The task is to find the strain along [001] under uniaxial stress at which Sr2PdO3 (Immm) has a maximum zone-centre phonon frequency without LO shift of 633.08 cm⁻¹, to within 1.00 cm⁻¹. The calculations use PET-OMat-S+D3(BJ) in UPET 0.3.1. Only the settings -1, 0, +1 and +2 % are available for runs.

Starting at 0 % gives 624.38 cm⁻¹.
This is too low, and one run does not show which way to go. A second run at +2 % gives 636.83 cm⁻¹.
Fitting a straight line to the last two results puts the target near +1.4 %. The run at +1 %, the nearest setting, gives 630.61 cm⁻¹.
The settings +1 % and +2 % are neighbours, and the target of 633.08 cm⁻¹ lies between their results. Neither result is within the tolerance. The closest is +1 %, with 630.61 cm⁻¹. A straight line between the two results reaches the target at about +1.4 %.